### Screening crystals of four elements for a target shear modulus

The target is a shear modulus of 17.93 GPa within 4.00 GPa. Candidates are 11 crystals of four elements, calculated successively with PET-OMAD-S in UPET.

The mean nearest-neighbour distance of each candidate is known from earlier calculations, as listed below.

```
candidate           mean nearest-neighbour distance (Å)
InBPN (R3m)                                        1.81
K4ZnSbAs (R3m)                                     2.98
TiVCN (P4/mmm)                                     2.07
Sc4GaInN6 (C2/m)                                   2.18
Mg6As2PBr3 (R32)                                   2.65
HfTiSi4N8 (Pm)                                     1.77
Ga5AsP2N2 (R3m)                                    2.13
Ta2WMoP4 (Pmm2)                                    2.47
MgZn2CdS4 (I-42m)                                  2.37
Zr2Ti2SiGe (Amm2)                                  2.64
BeCd4Te3Se2 (Imm2)                                 2.63
```

For crystals of four elements, earlier results link a larger mean nearest-neighbour distance mostly to a lower shear modulus. This guides the selection.

1. The calculation begins with Ga5AsP2N2 and yields 48.52 GPa.
2. Too high. A larger mean nearest-neighbour distance is needed, so MgZn2CdS4 (mean nearest-neighbour distance 2.37 Å) is calculated, giving 23.66 GPa.
3. A straight line through the last two results puts the target at a mean nearest-neighbour distance of about 2.43 Å. Of the remaining candidates, Ta2WMoP4 (2.47 Å) comes nearest and gives 114.29 GPa.
4. The step to Ta2WMoP4 went the wrong way, showing that the mean nearest-neighbour distance is not all that counts. We continue. To lower the result, the next candidate has a larger mean nearest-neighbour distance: K4ZnSbAs at 2.98 Å, yielding 4.65 GPa.
5. To raise the result, the next candidate has a smaller mean nearest-neighbour distance: Mg6As2PBr3 at 2.65 Å, yielding 14.90 GPa.

The search stops here: this is the crystal sought.